At which strain along [010] under uniaxial stress does the mean nearest-neighbour distance of Ge2SiN4 (Pm) come to 1.782 Å, within 0.001 Å? I settle this with PET-OMAD-S calculations in UPET 0.3.1. The set of settings I can compute is fixed to -1, 0, +1 and +2 %, and no other setting can be checked.

Run 1 is at 0 %. It gives 1.785 Å. So far the value is too high. It is known that stretching a crystal usually moves its atoms apart. I therefore choose −1 % as the next setting and obtain 1.781 Å. This is close enough to 1.782 Å, so no further run is needed.